The goal is an in-plane stress of −7.111 GPa for W2MoSi6 (C222), within 1.000 GPa. We vary the biaxial strain in the (100) plane and calculate with PBEsol in VASP 6.6.1. Calculations are available only at -2.4, -1.2, +1.2 and +2.4 %.

Run one uses −2.4 % and gives −14.369 GPa. The current result is too low. It is known that more stretching needs more tensile stress. The search therefore moves to +1.2 %, which gives 6.028 GPa. The last two runs suggest, by a straight line, about −1.1 %. The closest setting we can use is −1.2 %. It yields −6.785 GPa. The result lies within the tolerance. The search ends after three runs.